Among 10 crystals of space group P3m1 that contain lead, the search is for one with a volume per atom of 28.0 Å³ within 0.4 Å³, using PBEsol calculations in GPAW, one candidate at a time.

The following table gives the mean atomic mass of each candidate, which is already known.

| candidate | mean atomic mass (u) |
|---|---|
| Zn5PbTe6 | 108 |
| HgPb2S3 | 119 |
| Co3NiSiPb | 78 |
| MgSnPbSe3 | 98 |
| GePb3C2 | 120 |
| Zn5PbS6 | 61 |
| Pb3TeSeS | 143 |
| Ge5Pb3 | 123 |
| CaPb2SbP | 121 |
| Zn5PbSe6 | 84 |

Guiding the choice is a trend seen in earlier results for crystals of space group P3m1 that contain lead, where a higher mean atomic mass mostly goes with a larger volume per atom.

The search opens with Pb3TeSeS, which gives 28.9 Å³. Too high. Next comes Ge5Pb3, whose mean atomic mass is lower, at 123 u, and its result is 27.9 Å³. Its value matches the target of 28.0 Å³ within the tolerance, so the search ends here.